Our target is a film height of 4.647 Å for GaS (single layer), within 0.030 Å, and the setting to vary is the share of Ga replaced by In. Each run is a SevenNet-0 calculation in SevenNet 0.13.0. Any answer has to come from a short list, since runs are available at 0, 25, 50, 75 and 100 % and nowhere in between.

Starting at 75 %, we obtain 5.110 Å. Too high, then. Since one result says nothing about the direction of change, a further run follows at 50 %, producing 4.936 Å. If the last two results are joined by a straight line, the target lies at about 8 %. The nearest setting available, 0 %, gives 4.640 Å. The result is within the tolerance, so the search finishes after three runs.